Target: a minimum direct gap of 0.623 eV for GaB4P2N3 (R3m), within 0.010 eV. Calculations with GFN1-xTB in tblite 0.8.0 search over biaxial strain in the (0001) plane. Available settings for runs: 0, +1, +2 and +3 %, and none in between.

At 0 %, the result is 0.790 eV. The first run used the extreme setting and gave a value that is too high, so only settings on one side remain. The next is +1 %, which gives 0.717 eV.

On a straight line through the last two points, the target lies at about +2.3 %. A run at the nearest setting, +2 %, gives 0.619 eV. The result lies within tolerance, and the search is complete after three runs.